## Matching a target minimum direct gap within a set of crystals of three elements

We want to find, among 14 crystals of three elements, one whose minimum direct gap is 8.3 eV to within 0.2 eV. Each candidate is calculated in turn with DD-RSH-CAM in VASP 6.6.1. Before these calculations, all structures were relaxed with r2SCAN.

The mean atomic mass is already known for every candidate and is listed below.

| candidate | mean atomic mass (u) |
|---|---|
| Mg2AsN3 (Cmc2_1) | 28 |
| In4AsP3 (R3m) | 78 |
| Mg2SeS (P-4m2) | 40 |
| SiGe3O8 (Pmmm) | 31 |
| Ca2SeS (P-4m2) | 48 |
| TiGe3O8 (Pmmm) | 33 |
| MgCd5S6 (Cm) | 65 |
| Rb2PtCl6 (Fm-3m) | 64 |
| SrCa2Sb2 (P-3m1) | 82 |
| ScAlO3 (R3c) | 24 |
| Ba2SnO4 (I4/mmm) | 65 |
| LaScSe3 (Pnma) | 84 |
| Ga4AsP3 (R3m) | 56 |
| LaInSe3 (Pnma) | 98 |

Earlier results for crystals of three elements show that those with a higher mean atomic mass mostly have a smaller minimum direct gap, and this guides which candidate to try next. The first candidate is MgCd5S6, and its minimum direct gap comes out as 3.0 eV. Below target. The next choice is ScAlO3, with a lower mean atomic mass of 24 u. Its result is 8.4 eV. With this result the search is complete, as this crystal is the one we set out to find.